The goal is a uniaxial stress of 0.497 GPa for InAlSb2 (Cm), within 0.100 GPa. We look for the strain along [001] under uniaxial stress that gives it. The runs use PBEsol in VASP 6.6.1. The catch is that runs exist for -2, -1, +1 and +2 % and for nothing in between.

The search begins at -1 %, which gives -0.542 GPa.

Right now we are too low. From physics, more stretching needs more tensile stress. So the next run should use +2 %. That run gives 1.107 GPa.

The last two runs define a straight line. That line reaches the target around +0.9 %. So we go to +1 %, which gives 0.550 GPa.

That result falls inside the tolerance. The search ends here, with three runs in total.